For Ga3B3P2N4 (P3m1), we look for the pressure that gives a lattice parameter a of 2.7849 Å within 0.0030 Å. Each run is a calculation with rev-vdW-DF2 in VASP 6.6.1. Calculations can be carried out only at the following settings: 0, 1.5, 3, 4.5 and 6 GPa.

We begin at 0 GPa and obtain 2.8251 Å. Because the current value is too high and pressure usually shortens the lattice parameters, the setting is moved accordingly. The run at 1.5 GPa gives 2.8069 Å. A straight line through the last two runs reaches the target at about 3.3 GPa. The nearest available setting is 3 GPa, which gives 2.7953 Å. A linear estimate from the last two runs places the target near 4.3 GPa. We therefore run at 4.5 GPa, the closest setting available, and obtain 2.7837 Å. With this value the target of 2.7849 Å is met within the tolerance, and the search is finished.